# Search over biaxial strain in the (001) plane for a target minimum direct gap in MgZnCd2Te4 (I-4)

To find the biaxial strain in the (001) plane at which the minimum direct gap of MgZnCd2Te4 (I-4) comes to 1.053 eV within 0.008 eV, we ran PBE calculations in GPAW 26.7.0. Runs were only possible at -1, -0.5, 0, +0.5 and +1 %.

Starting at +1 %, we obtained 1.031 eV.

After the first run at the end of the range gave too low a value, the only settings left were on one side of it. We ran +0.5 % next. The result was 1.069 eV.

The search ended without a match. The target of 1.053 eV lay between the results for +0.5 % and +1 %, which are adjacent settings, yet both missed the tolerance. +0.5 % came closest at 1.069 eV. Linear interpolation put the target at about +0.71 %.